At which biaxial strain in the (001) plane does Ga2InAs3 (I-4m2) reach an in-plane stress of 0.6 GPa, within 0.1 GPa? This is answered with GFN1-xTB calculations in tblite. Only the settings -1.6, -0.8, +0.8 and +1.6 % are available for calculation.

The search starts at +1.6 %, which gives 1.1 GPa.

The search has so far given a value that is too high. We used the fact that more stretching needs more tensile stress to choose the next setting. That setting is +0.8 %. The result is 0.6 GPa.

This is within the tolerance. The search is complete.